**Finding the biaxial strain in the (100) plane that gives Si3Ge (P-4m2) a target volume per atom**

At which biaxial strain in the (100) plane does the volume per atom of Si3Ge (P-4m2) reach 20.046 Å³, within 0.090 Å³? I answer this with Tersoff calculations in LAMMPS 22 Jul 2025. The available settings are -3, -1.5, 0, +1.5 and +3 %, and I have no runs between them.

At 0 %, the first result is 20.641 Å³.

Because stretching a crystal usually gives it more volume and the current value is too high, the next setting to try is -3 %. It gives 19.775 Å³.

The last two runs, joined by a straight line, point to about -2.1 %. I take -1.5 % as the nearest setting and obtain 20.206 Å³.

Between -3 % and -1.5 % there is no further setting to try, and the target of 20.046 Å³ lies between their results. Neither result is within the tolerance, so I report the closer one, -1.5 %, with 20.206 Å³. Linear interpolation suggests the target would be reached at about -2.1 %.